At what strain along [1-100] under uniaxial stress does the mean nearest-neighbour distance of Zr2Te2SeS (P3m1) reach 2.7229 Å, within 0.0004 Å? Calculations with PBE+D3(BJ) in VASP answer this. Only -2, -1, 0, +1 and +2 % are open to calculation.

Start at 0 %. This gives 2.7197 Å.

So far the result is too low. We know that stretching a crystal usually moves its atoms apart. That points to +2 %, which gives 2.7228 Å.

This is within the tolerance. The search ends.